Finding the strain along [010] under uniaxial stress that gives CoB (Pnma) a target volume per atom

The aim is to find the strain along [010] under uniaxial stress at which CoB (Pnma) has a volume per atom of 7.76 Å³ (tolerance 0.01 Å³). Calculations were run with PBE in VASP 6.6.1. The available settings are limited to -2.4, -1.2, 0, +1.2 and +2.4 %.

Starting at 0 %, the value obtained is 7.73 Å³. The current value is too low, and stretching a crystal usually gives it more volume. The search therefore continued with +1.2 %, which produced 7.76 Å³. That lies close enough to 7.76 Å³, and the search stops after two runs.